A crystal with a work function of 4.10 eV, to within 0.04 eV, is to be found among 12 films with (100) faces. Each candidate is calculated in turn with PBE in GPAW 26.7.0.

The following table lists the candidates together with their mean nearest-neighbour distance, taken from earlier calculations.

| candidate | crystal structure | film | mean nearest-neighbour distance (Å) |
|---|---|---|---|
| V2SeO3(100) | – | 9 Å, Se at the surface | 1.9482 |
| NaAlGe(100) | P4/nmm | 6.3 Å | 2.7640 |
| CaBe2Ge2(100) | P4/nmm | 6.0 Å | 2.4899 |
| LaRuSi3(100) | I4mm | 8.5 Å | 2.5258 |
| BaAl4(100) | I4/mmm | 9.1 Å | 2.8622 |
| ScCu3(100) | I4/mmm | 7.9 Å | 2.6271 |
| ScAgHg(100) | – | 7 Å, Hg at the surface | 2.9105 |
| Pd2PbAs2(100) | P4/nmm | 8.8 Å | 2.6257 |
| WMoSi2Ge2(100) | C2/m | 16.2 Å | 2.6259 |
| Zr3Si2(100) | P4/mbm | 7.1 Å | 2.6297 |
| SnSb(100) | – | 12 Å, Sb at the surface | 2.9603 |
| HfPtGe2(100) | Pmn2_1 | 7.7 Å | 2.6158 |

The choice was guided by earlier results for films with (100) faces, in which the work function is mostly smaller where the mean nearest-neighbour distance is larger.

The search begins with ScCu3(100), which gives 3.84 eV. The last value lies below the target. Moving to a smaller mean nearest-neighbour distance, LaRuSi3(100) (2.5258 Å) is calculated, and 3.97 eV is obtained. A straight line through the last two results puts the target at a mean nearest-neighbour distance of about 2.4245 Å. Of the remaining candidates, CaBe2Ge2(100) comes closest (2.4899 Å), and it gives 4.15 eV. For the mean nearest-neighbour distance, the data obtained so far and the rule guiding the search place the wanted crystal between 2.4899 Å and 2.5258 Å. No untried candidate is found in this range, and the search is therefore closed without a match. Across three runs, the result nearest to 4.10 eV was recorded for CaBe2Ge2(100), at 4.15 eV.